The task is to find, among 8 crystals that contain niobium, a crystal whose net spin moment per atom is 0.16 μB to within 0.01 μB. The net spin moment per atom is computed with LDA in GPAW, one crystal after another. We did not relax the structures again, since they had already been relaxed with PBE+D3(BJ). Previous calculations have already given the density of states near the Fermi level of all candidates, summarised below.

| candidate | structure | DOS within 0.2 eV of the Fermi level (states/eV per atom) |
|---|---|---|
| HfNbVS6 | P3m1 | 0.45 |
| NbReSe3S | P3m1 | 0.77 |
| NbVSe4 | P-6m2 | 0.78 |
| NbFeS4 | P-6m2 | 0.72 |
| NbFeTe3 | P2_1/m | 0.51 |
| NbReSe2S2 | P3m1 | 0.74 |
| NbReTe2Se2 | P3m1 | 0.80 |
| NbMnS4 | P-6m2 | 0.71 |

Previous results for crystals that contain niobium indicate that the net spin moment per atom is mostly smaller when the density of states near the Fermi level is higher. That helps us choose among the candidates.

The first calculation, for NbFeTe3, gives 0.34 μB.

The value exceeds the target, so NbMnS4, with a higher density of states near the Fermi level of 0.71 states/eV per atom, comes next and gives 0.16 μB.

That makes it the crystal we set out to find.